Search for the thickness of a film with (100) faces that brings the surface energy of Si2GeC (Pmn2_1) to 1.53 J/m², within 0.02 J/m². The values are calculated with LDA in GPAW 26.7.0. Runs can be made only at 5, 6.7, 8.4 and 10.1 Å. Settings in between cannot be run.

Start at 10.1 Å. Result: 1.18 J/m².

A value that is too low at an end setting leaves one direction open. The search takes that direction. 6.7 Å gives 1.36 J/m².

The value moved toward the target but did not reach it. A run further on, at 5 Å, gives 1.52 J/m².

The target was 1.53 J/m². This result is within the tolerance, so the search ends.